To find the pressure at which the volume per atom of MgO (P6_3/mmc) comes to 10.71 Å³ (within 0.05 Å³), I ran rigid-ion Morse calculations in LAMMPS. As for the grid, it covers 0, 4, 8, 12 and 16 GPa and nothing in between, since no other settings could be run.

I began at 0 GPa and got 11.30 Å³. Here the physics helps: pressure lowers the volume per atom. With the current value too high, the search moves to 8 GPa, giving 10.72 Å³. With that, the target is met within tolerance and no further runs are needed.